For AlAgTe2 (Amm2), we vary the pressure until the volume per atom matches 25.4 Å³ to within 0.1 Å³, calculated with LDA in CP2K 2026.2. Runs can be carried out only at 0, 0.5, 1 and 2 GPa, with no intermediate settings.

A first calculation at 0 GPa returns 26.1 Å³. The value obtained so far is too high. It is known that pressure lowers the volume per atom, so the search moves to 0.5 GPa and obtains 25.7 Å³.

A linear estimate from the last two points places the target near 0.87 GPa. We run the closest setting, 1 GPa, and obtain 25.3 Å³. This lies within the tolerance, and the search ends after three runs.